Finding a crystal with a set longitudinal speed of sound among crystals of space group C2/m that contain oxygen

For 14 crystals of space group C2/m that contain oxygen, MACE-MPA-0 calculations in MACE determine the longitudinal speed of sound one crystal at a time until one matches 4.2 km/s within 0.1 km/s.

Each candidate already has a volume per atom from earlier calculations. The table collects these values.

| candidate | volume per atom (Å³) |
|---|---|
| YSc2Cu3O6 | 14.0 |
| IrRu3O8 | 11.0 |
| Sr2NbRuO6 | 13.1 |
| ScGa4In3O12 | 11.8 |
| MgCd6O7 | 13.1 |
| MgZnCdO3 | 11.2 |
| Li4MgCdO4 | 11.4 |
| Zr3Nb2O10 | 11.1 |
| BaSrCuO3 | 16.2 |
| ScInO3 | 13.0 |
| BaMg2Hg3O6 | 16.9 |
| In2Ag3BiO6 | 16.5 |
| HfGeO4 | 13.1 |
| Hf2SiGeO8 | 10.7 |

This trend holds for crystals of space group C2/m that contain oxygen in earlier results: as the volume per atom gets larger, the longitudinal speed of sound mostly gets lower. It guides which candidate comes next. The first candidate is MgCd6O7, with a longitudinal speed of sound of 5.0 km/s. To bring the value down, the next candidate is BaSrCuO3, with a larger volume per atom of 16.2 Å³. It gives 5.1 km/s. With BaSrCuO3, the value moves away from the target, which shows that the volume per atom is not the only factor at work. Since the value is too high, we move to a larger volume per atom and calculate BaMg2Hg3O6 (16.9 Å³), which yields 3.7 km/s. From a straight line through the last two points, the target lies at a volume per atom near 16.6 Å³. The nearest remaining crystal, In2Ag3BiO6 at 16.5 Å³, returns 4.2 km/s. With this result inside the tolerance, the search is complete.